# Tuning the lattice parameter a of SiC (R3m) through the pressure

Which pressure brings the lattice parameter a of SiC (R3m) to 3.0717 Å, give or take 0.0010 Å? Runs with Vashishta in LAMMPS settle it. The available runs cover 0, 1.5, 3 and 6 GPa and nothing in between.

Starting from 0 GPa, the calculation gives 3.0779 Å. It is known that pressure usually shortens the lattice parameters. With the current value too high, the search moves to 1.5 GPa and obtains 3.0713 Å. The value meets the target of 3.0717 Å within the tolerance. The search is complete after two runs. An interpolation between the runs places exactly 3.0717 Å near 1.41 GPa.